We seek a crystal among 10 films that contain selenium with an ionisation energy of 5.942 eV, within 0.050 eV. The ionisation energy is computed for one candidate at a time. The calculations use PBEsol in VASP.

The band gap of every candidate is known from earlier calculations. It is shown below.

```
candidate          crystal structure                    film  band gap (eV)
Na2CdSnSe4(010)                 C2/m                   6.0 Å          0.677
Cd5Se2S3(010)                     Cm                   8.4 Å          1.530
LaBiSe2O(100)                 P4/nmm                   8.2 Å          0.731
Mg6Te5Se(10-10)                P-3m1                   3.6 Å          0.413
MgCd2Te2Se(11-20)               P3m1                   8.9 Å          1.742
MgCd4Te3Se2(100)               I-4m2                   9.0 Å          1.393
Sb2TeSeS(010)                 P2_1/m                   8.1 Å          1.135
Zn5TeSe2S2(100)                 Imm2                   6.0 Å          1.406
Zn4CdSeS4(11-20)                 R3m                   7.8 Å          2.094
SiSnSeO3(010)                      –  9 Å, Se at the surface          0.674
```

We limit the rule to films that contain selenium. For these, earlier results show that a larger band gap mostly means a higher ionisation energy. The next candidate is chosen accordingly.

The search begins with Sb2TeSeS(010). It gives 4.975 eV.

The value falls short of the target. We pick a larger band gap. Zn4CdSeS4(11-20) has 2.094 eV and yields 5.950 eV.

This matches the target of 5.942 eV. The crystal sought is found after two runs.